I search 13 crystals that contain aluminium for a volume per atom of 22.31 Å³ ± 0.60 Å³, calculating one candidate after another with PET-MAD-S 1.6+D3(BJ) in UPET.

Below, I list the known mean atomic mass of every candidate.

```
candidate     structure  mean atomic mass (u)
AlGa3In2P6           C2                    54
Al2BP3             P3m1                    26
Al6SbAs4P          C222                    51
Sc2Al2GaInN6         C2                    34
AlInAsP          Pmn2_1                    62
Al2GaAs3           P3m1                    58
Al4GaInN6            P1                    31
AlGa3P2N2            Cm                    41
AlGaIn2As4        P-42m                    78
Al3GaSbAs3          R3m                    62
Al2Ga2InAs5         R3m                    68
ScAlN2             R-3m                    25
AlGaIn2Sb4           Cm                   102
```

I rely on a trend from earlier results for crystals that contain aluminium: those whose mean atomic mass is higher mostly have a volume per atom that is larger. I start with AlGa3P2N2, which gives 15.10 Å³. Below the target, so the next candidate should have a higher mean atomic mass. Al2Ga2InAs5, at 68 u, gives 23.58 Å³. The result is above the target. Next is AlInAsP, whose mean atomic mass is lower at 62 u. It gives 23.77 Å³. For AlInAsP, the value went the wrong way, which shows that the mean atomic mass is only part of the picture. Since the value is too high, the next crystal should have a lower mean atomic mass. The choice is Al2GaAs3, at 58 u, and it yields 22.53 Å³. This is the crystal I was looking for, so the search ends here.